The electronic permittivity of WMo3S8 (P-6m2) depends on the biaxial strain in the (0001) plane. We look for the setting that gives 12.8, within 0.1. Each run uses PBE+D3(BJ) in the unnamed plane-wave code. Our data set gives results at -1, 0, +1 and +2 % only.

At 0 % the calculation gives 12.5.

Too low. To find the direction we need a second point. At +2 % the result is 12.8. That is close enough to 12.8, and we stop here after two runs.